## A screen of crystals that contain cobalt by formation energy

This page records a search among 8 crystals that contain cobalt for a formation energy of 0.125 eV/atom (tolerance 0.020 eV/atom). Each candidate was calculated individually with PBE as implemented in SIESTA 5.4.2.

The mean atomic mass is available for all candidates and is tabulated here.

| candidate | structure | mean atomic mass (u) |
|---|---|---|
| Fe2CoPt | Immm | 91 |
| Al4CoCu3 | P3m1 | 45 |
| CoSnO2 | Pmmm | 52 |
| CoH2SeO5 | C2/c | 24 |
| TaCoN2 | P-6m2 | 67 |
| Co2Ag3PdSn2 | Pm | 98 |
| FeCo8S8 | Fm-3m | 46 |
| Co3Ni2Si10 | R-3m | 38 |

Within crystals that contain cobalt, the mean atomic mass and the formation energy have mostly risen together in earlier results, those with a higher mean atomic mass having a higher formation energy. The next candidate is chosen accordingly.

The search begins with Al4CoCu3, which gives −0.019 eV/atom. To raise the result, a candidate with a higher mean atomic mass is needed. CoSnO2, at 52 u, gives −0.632 eV/atom. With CoSnO2, the result departed from the target despite the rule of thumb. Other factors besides the mean atomic mass evidently play a part, and the search goes on. The next candidate is Co2Ag3PdSn2, selected for its higher mean atomic mass of 98 u, since the previous value was too low. Its result is 0.130 eV/atom. The result falls within the tolerance, so this crystal is the one that was looked for, and the search ends after three runs.